Using GPAW 26.7.0 with r2SCAN, a series of runs for CdTe (zinc blende) was made to locate the biaxial strain in the (001) plane that gives a mean nearest-neighbour distance of 2.841 Å to within 0.001 Å. Only the settings -1.5, -0.75, 0, +0.75 and +1.5 % were accessible in the calculations.

The search begins at 0 %, where the result is 2.832 Å. So far the result is too low, and stretching a crystal usually moves its atoms apart. The search therefore moves to +0.75 %, where the value is 2.836 Å. Joining the last two runs by a straight line gives an estimate of about +1.69 %, and the closest setting that can be used, +1.5 %, gives 2.841 Å. That is close enough to 2.841 Å, and the search concludes after three runs.